**Matching a set effective hole mass among crystals that contain zinc**

Among 12 crystals that contain zinc, the search looks for an effective hole mass of 0.36 mₑ, within 0.03 mₑ. Each candidate is calculated in turn with AM05 in SIESTA.

Known minimum direct gap of the candidates, from earlier calculations, is listed below.

```
candidate     structure  minimum direct gap (eV)
ZnSe        zinc blende                    1.391
Zn2HgS3            P3m1                    0.836
CdZnS2            P-4m2                    1.598
Zn5Hg3S8           P3m1                    0.683
Zn3Sn2O5           Imm2                    2.110
ZnPb3Te3Se          R3m                    1.028
MgZnO2           P4/mmm                    2.805
ZnBe3SO3             Pm                    1.738
Zn2SeS            P-4m2                    1.839
ZnCdPbSe3          P3m1                    1.519
Mg3ZnSi2O8         R-3m                    3.606
Zn2CdHgS4            Cm                    1.025
```

Earlier results show a pattern for crystals that contain zinc. Those with a larger minimum direct gap mostly also have a larger effective hole mass, which guides the next pick. The search starts with MgZnO2, which gives 0.74 mₑ. Above the target. A smaller minimum direct gap is tried with ZnBe3SO3 (1.738 eV), which gives 0.58 mₑ. The result exceeds the target, so the search moves to a smaller minimum direct gap: ZnPb3Te3Se (1.028 eV) yields 0.52 mₑ. That is too high, so a crystal with a smaller minimum direct gap is next: Zn5Hg3S8, at 0.683 eV. It gives 0.37 mₑ. This crystal is the one looked for, found after four runs.